Selecting from crystals of space group P4/mmm by maximum zone-centre phonon frequency without LO shift

Among 13 crystals of space group P4/mmm, we seek one with a maximum zone-centre phonon frequency without LO shift of 211.27 cm⁻¹ ± 20.00 cm⁻¹, computing candidates in turn with MACE-MPA-0 using MACE 0.3.16. The mean nearest-neighbour distance of each candidate is known from earlier calculations, as listed below.

| candidate | mean nearest-neighbour distance (Å) |
|---|---|
| Ba3Ti2SnO9 | 2.18 |
| BaCaNb2O6 | 2.20 |
| KCu4O3 | 2.20 |
| Al4CoPtRh2 | 2.56 |
| BaPbSO2 | 2.49 |
| CrAlNi6 | 2.49 |
| Hf2VNi | 2.80 |
| Ti5Ni3 | 2.62 |
| Mg2ScNbO6 | 2.09 |
| Co3NiRu4 | 2.54 |
| ScNbSn2O6 | 2.16 |
| La2VZnO6 | 2.08 |
| Mn6PtRuN2 | 2.06 |

Among crystals of space group P4/mmm, a larger mean nearest-neighbour distance has mostly gone with a lower maximum zone-centre phonon frequency without LO shift in earlier results, and this guides the search.

First, BaPbSO2 is calculated: 357.78 cm⁻¹. To lower the result, the next candidate has a larger mean nearest-neighbour distance: Ti5Ni3 at 2.62 Å, yielding 288.49 cm⁻¹. From a straight line through the last two points, the target lies at a mean nearest-neighbour distance near 2.76 Å. We calculate Hf2VNi (2.80 Å) and obtain 194.11 cm⁻¹. With this result, the crystal matching 211.27 cm⁻¹ is found.